Calculations with PBE in VASP are used to find at which biaxial strain in the (010) plane the effective hole mass of AlGaInN3 (Cm) equals 0.43 mₑ, within 0.01 mₑ. Calculations are available only at -2.4, -1.2, 0, +1.2 and +2.4 %.

The search begins at 0 %, which gives 0.47 mₑ. The result lies above the target. Since one run cannot show the direction, a second one is made at +1.2 %. It yields 0.43 mₑ. Since the value is now within the tolerance, no further runs are needed. The search took two runs in all.